We sought the biaxial strain in the (010) plane at which the volume per atom of Pt2SiGe (P2_1/m) reached 16.268 Å³ to within 0.008 Å³, using PET-OMat-S calculations in UPET. Runs were possible only at 0, +0.5, +1 and +1.5 %.

At 0 %, the first result was 16.105 Å³.
The value was too low. Since stretching a crystal usually gives it more volume, the next run used +0.5 %, which gave 16.163 Å³.
From a straight line through the last two points, the target lay at about +1.41 %. The run at +1.5 %, the nearest setting, gave 16.268 Å³.
This met the target of 16.268 Å³ within the tolerance after three runs in total.